To find the biaxial strain in the (001) plane at which the density of MnAl2Co (P4/mmm) comes to 5.66 g/cm³ within 0.01 g/cm³, we ran SevenNet-0 calculations in SevenNet. The possible settings were -2.4, -1.2, 0, +1.2 and +2.4 %, and runs were restricted to these.

Starting at +2.4 %, we obtained 5.60 g/cm³. Because stretching a crystal usually lowers its density and the last result was too low, the next setting followed directly: 0 %. Its run gave 5.73 g/cm³.

Following a straight line through the last two points, the target should be reached near +1.3 %. We used +1.2 %, the nearest available setting, and obtained 5.67 g/cm³. The search ended at +1.2 %, where the value of 5.67 g/cm³ met the target.